Among 9 films with (100) faces, we seek one whose electron affinity is 5.27 eV, to within 0.03 eV. Each candidate is calculated in turn with PBEsol, using VASP 6.6.1. The band gap of each candidate is known from earlier calculations and is listed in the following table.

| candidate | crystal structure | film | band gap (eV) |
|---|---|---|---|
| CaMnO3(100) | Pnma | 7.9 Å | 0.22 |
| Ge2SnPb(100) | Pmn2_1 | 4.4 Å | 0.24 |
| BaSrHf2O6(100) | I-42m | 11.6 Å | 3.72 |
| Mg4CdS5(100) | I-4m2 | 4.0 Å | 2.92 |
| Ga2InP3(100) | I-4m2 | 7.9 Å | 1.03 |
| Al2InAs3(100) | I-4m2 | 8.2 Å | 0.97 |
| Al4GaSb5(100) | Imm2 | 8.7 Å | 0.63 |
| Ga3As2N(100) | Imm2 | 7.5 Å | 1.29 |
| GaIn2As2N(100) | Imm2 | 7.7 Å | 0.79 |

For films with (100) faces, earlier results indicate that the electron affinity is mostly smaller where the band gap is larger. The choice of candidate is guided accordingly.

We begin with Ga3As2N(100), for which the calculation gives 3.96 eV. Since the value is too low, the next candidate should have a smaller band gap. We choose CaMnO3(100) (0.22 eV), which gives 5.25 eV. This crystal is therefore the one sought, and the search ends here.